The task is to identify, from 10 crystals of space group R3m that contain carbon, a crystal whose elastic constant C44 equals 82 GPa within 4 GPa. I proceed candidate by candidate, calculating the elastic constant C44 with PET-MAD-S 1.6 in UPET 0.3.1.

From earlier calculations, the formation energy of each candidate is already known. I list these values in the following table.

\begin{tabular}{lr}
\hline
candidate & formation energy (eV/atom) \\
\hline
Ti2MoSi2C5 & -0.13 \\
Ge4Sn7C3 & 0.55 \\
TiNbGeC & -0.72 \\
ZrMoSiC & -0.46 \\
HfMoSiC & -0.47 \\
Ge4Pb7C3 & 0.88 \\
TiMoSiC & -0.52 \\
TiWMoC2 & -0.32 \\
ZrTiCS & -1.46 \\
VSiC2 & -0.08 \\
\hline
\end{tabular}

Earlier results for crystals of space group R3m that contain carbon show that those with a higher formation energy mostly have a lower elastic constant C44. I use this to guide the choice of the next candidate.

The search starts with TiMoSiC. Its elastic constant C44 is 117 GPa.

The result is above the target. Moving to a higher formation energy, I took VSiC2, at −0.08 eV/atom, which gives 80 GPa.

This is the crystal I was looking for, so the search ends here, after two runs.